### Ca3SbN (Pm-3m): adjusting share of Ca replaced by Sr to reach a wanted mean nearest-neighbour distance

The question is at which share of Ca replaced by Sr the mean nearest-neighbour distance of Ca3SbN (Pm-3m) reaches 2.6987 Å, to within 0.0090 Å. We answer it by calculation with PET-OMAD-S in UPET 0.3.1. It is worth stating the constraint explicitly: the only settings available for runs are 0, 33.3, 66.7 and 100 %.

The first calculation is done at 100 %. It gives 2.7778 Å. With the first run at one end of the range and its value too high, there is only one direction left to search. 33.3 % comes next and yields 2.6430 Å. A straight line through the last two runs reaches the target at about 61 %. The nearest available setting is 66.7 %, and it gives 2.6959 Å. The result is close enough to the target of 2.6987 Å, and no further runs are needed.

The table below lists every run described above, in the order in which they were made.

| share replaced (%) | mean nearest-neighbour distance (Å) |
|---|---|
| 100 | 2.7778 |
| 33.3 | 2.6430 |
| 66.7 | 2.6959 |